At what pressure does the density of states near the Fermi level of HfSn3Se8 (Pm-3m) come to 0.64 states/eV per atom, give or take 0.01 states/eV per atom? This search answers the question with RPBE calculations run in PySCF. All calculations start from structures previously relaxed with PBEsol. Runs are available at 0, 2, 4 and 8 GPa and at no other settings.

We begin at 0 GPa and obtain 0.73 states/eV per atom. With the first run at a limit of the range and its value too high, the remaining choices all lie on one side. The run at 4 GPa yields 0.68 states/eV per atom. From the last two results, a linear estimate places the target at roughly 7.2 GPa. The run at 8 GPa, the nearest available setting, yields 0.64 states/eV per atom. This is within the tolerance, so the search is complete.